# The density of SiSn (R-3m) as a function of biaxial strain in the (11-20) plane

My aim in this section is to find the biaxial strain in the (11-20) plane at which SiSn (R-3m) attains a density of 4.305 g/cm³, to within 0.010 g/cm³. The calculations were done with PET-OMat-S, using UPET 0.3.1. The available data are limited to the settings -1, 0, +1 and +2 %.

I started the search at 0 %, where the value comes out as 4.372 g/cm³.

The value so far is too high. Since stretching a crystal usually lowers its density, I move to +2 %, which gives 4.238 g/cm³.

On a linear estimate from the last two runs, the target lies at about +1.0 %. The next run was therefore at +1 %, which is as close as the settings allow, and it gives 4.304 g/cm³.

The result falls within the tolerance, and three runs were enough to reach it.